This section determines the biaxial strain in the (001) plane at which the density of HfSn3O8 (C222) reaches 6.755 g/cm³, within 0.006 g/cm³. The question is answered by calculations with PBEsol in VASP. Results can be obtained at -2.25, -1.5, -0.75 and 0 %, and at no other settings.

The search begins at 0 %, where the result is 6.631 g/cm³. It is known that stretching a crystal usually lowers its density. As the value at this stage is too low, the search proceeds to -0.75 %, which gives 6.671 g/cm³. A straight line fitted to the last two values meets the target at approximately -2.32 %. The run at -2.25 %, the setting closest to this estimate, returns 6.757 g/cm³. This agrees with the target within the tolerance, so no further calculation is required.